Our task is to find the biaxial strain in the (100) plane that brings the volume per atom of Na3Li3CdBr8 (C2/m) to 25.54 Å³, within 0.05 Å³. Each trial is a calculation with PET-MAD-S 1.6, run in UPET. Not every setting can be computed. The runs are limited to -1.5, -0.75, 0, +0.75 and +1.5 %.

At 0 %, the starting point, the value comes out as 25.17 Å³.

Here the result is too low. Since stretching a crystal usually gives it more volume, we can tell where to look rather than guess. The next run uses +0.75 %, and it yields 25.40 Å³.

Following the straight line through the last two runs leads to about +1.21 %. So the next run is at +1.5 %, which yields 25.65 Å³.

No available setting meets the target. Between the neighbours +0.75 % and +1.5 % the result crosses 25.54 Å³, but both miss it by more than the tolerance. The nearer one is +1.5 %, which gives 25.65 Å³. Drawing a straight line between them, we would expect the target at about +1.17 %.